Among 12 crystals that contain calcium, one with a shear modulus of 33 GPa, within 2 GPa, is sought. Calculations use CHGNet 0.3.0 in the chgnet package, one candidate per run.

Mean nearest-neighbour distance for each candidate, from earlier calculations:

| candidate | mean nearest-neighbour distance (Å) |
|---|---|
| Ca2VGeO6 (P4/mmm) | 2.05 |
| CaCoCO2 (P4/mmm) | 2.00 |
| Ca2VGaO6 (P2_1/c) | 1.99 |
| CaNi5 (P6/mmm) | 2.49 |
| CaZn5 (P6/mmm) | 2.71 |
| CaCu5 (P6/mmm) | 2.57 |
| Ca3PbO (Pm-3m) | 2.65 |
| CaPd5 (P6/mmm) | 2.77 |
| SrCaAl2O6 (P4/mmm) | 2.05 |
| CaFeBrO2 (C2/m) | 2.24 |
| Ca2VSbO6 (P2_1/c) | 2.06 |
| Ca2Fe2BrClO4 (Cm) | 2.22 |

Among crystals that contain calcium, mean nearest-neighbour distance and shear modulus mostly move in opposite directions in earlier results: a larger mean nearest-neighbour distance goes with a lower shear modulus. The search uses this.

First run: CaNi5, giving 56 GPa. The last value is too high. Moving to a larger mean nearest-neighbour distance, the next candidate is CaPd5, with 2.77 Å. It gives 29 GPa. From a straight line through the two latest results, the target corresponds to a mean nearest-neighbour distance of about 2.73 Å. The next candidate is CaZn5, at 2.71 Å, with a result of 17 GPa. The rule of thumb fails for CaZn5, whose result moved away from the target. The mean nearest-neighbour distance is not the sole influence. Further candidates follow. To raise the value, a crystal with a smaller mean nearest-neighbour distance is taken: CaCu5, at 2.57 Å. Its result is 32 GPa. This crystal satisfies the requirement, so no further candidates are checked. Total: four runs.